**Density of ZrHfO4 (P-4m2) as a function of pressure**

The aim of this series of runs is to find the pressure at which the density of ZrHfO4 (P-4m2) reaches 8.35 g/cm³, within 0.02 g/cm³. Each run is a PET-MAD-S 1.6 calculation in UPET. Calculations in this data set can be run only at 0, 2.5, 5 and 10 GPa, and no intermediate settings are available.

At 10 GPa, the starting point, the calculation yields 8.65 g/cm³. The result up to here was too high. Given that pressure raises the density, the appropriate next setting was 5 GPa, and it gave 8.45 g/cm³. Drawing a straight line through the two most recent results puts the target at about 2.5 GPa. The closest setting that can be used is 2.5 GPa, which gives 8.35 g/cm³. As this lies within the tolerance of the target, the search ended at this point.